### Selecting among crystals of space group Amm2 by formation energy

Among 11 crystals of space group Amm2, we want the one whose formation energy lies within 0.080 eV/atom of -2.228 eV/atom. We calculate the formation energy for one candidate at a time with PBEsol, using GPAW 26.7.0.

Earlier calculations give the following values of mean nearest-neighbour distance for the candidates:

\begin{tabular}{lr}
\hline
candidate & mean nearest-neighbour distance (Å) \\
\hline
TiNbPb2O6 & 2.0833 \\
Mo2SiGe3 & 2.6392 \\
VWSi3Ge & 2.5800 \\
YPt2Mo & 2.7628 \\
CdSnSbCl & 2.9533 \\
Al3BAs4 & 2.2766 \\
Mg10AlAs & 2.9937 \\
Al4AsP3 & 2.3819 \\
TaWMoP3 & 2.4617 \\
Ca2GaSb & 2.9561 \\
PbTiO3 & 1.9846 \\
\hline
\end{tabular}

Among crystals of space group Amm2, a larger mean nearest-neighbour distance has mostly gone with a higher formation energy in earlier results, and this guides which candidate to try next. We start with Ca2GaSb. It gives -0.725 eV/atom. That is above the target, so the next candidate should have a smaller mean nearest-neighbour distance: Al3BAs4, whose mean nearest-neighbour distance is 2.2766 Å. It gives -0.171 eV/atom. With Al3BAs4, the value moved further from the target, which the rule of thumb did not predict. Mean nearest-neighbour distance alone is not enough, so we keep searching. To bring the value down toward the target, we try a smaller mean nearest-neighbour distance. PbTiO3, at 1.9846 Å, gives -2.359 eV/atom. According to a straight line through the two most recent results, the target corresponds to a mean nearest-neighbour distance of about 2.0021 Å. The candidate closest to this value is TiNbPb2O6, with 2.0833 Å, and it produces -2.221 eV/atom. This crystal falls within the tolerance of the target, so the search ends with it.